This entry determines the biaxial strain in the (001) plane at which the volume per atom of MgZnCd2Te4 (I-4) reaches 34.254 Å³, within 0.030 Å³, using PBE calculations in VASP. Calculations are available only at the following settings: -1, -0.5, 0, +0.5 and +1 %.

The first run, at 0 %, gives 33.995 Å³. It is known that stretching a crystal usually gives it more volume. With the current value too low, the next run uses +0.5 % and yields 34.123 Å³. The last two runs, joined by a straight line, point to roughly +1.01 %. +1 % is the closest setting available and yields 34.248 Å³. With that, the result lies within the tolerance, and the search stops after three runs.

Listed in order of execution, the runs are as follows.

```
strain (%)	volume per atom (Å³)
0	33.995
0.5	34.123
1	34.248
```